Which share of Si replaced by C brings the Young's modulus of Si (diamond) to 514.40 GPa, within 50.00 GPa? PBEsol calculations in VASP give the answer. We can run at 0, 12.5, 62.5, 87.5 and 100 % only.

At 12.5 %, the first run gives 174.68 GPa.

The result is too low. To find the direction, a second run is made at 62.5 %, which gives 508.26 GPa.

That is close enough to the target of 514.40 GPa, and the search stops after two runs.